This part of the work searches over biaxial strain in the (0001) plane for AlBiO3 (R3m) until its volume per atom matches 10.912 Å³ to within 0.010 Å³, using LDA calculations in SIESTA. The available settings are 0, +0.5, +1 and +1.5 %, and nothing in between can be run.

At +0.5 %, the starting point, the result is 10.732 Å³. Our current value is too low, and stretching a crystal usually gives it more volume. That tells us which side to search, so the next setting was +1.5 %, giving 10.918 Å³. That is within the tolerance, so the search ends here after two runs.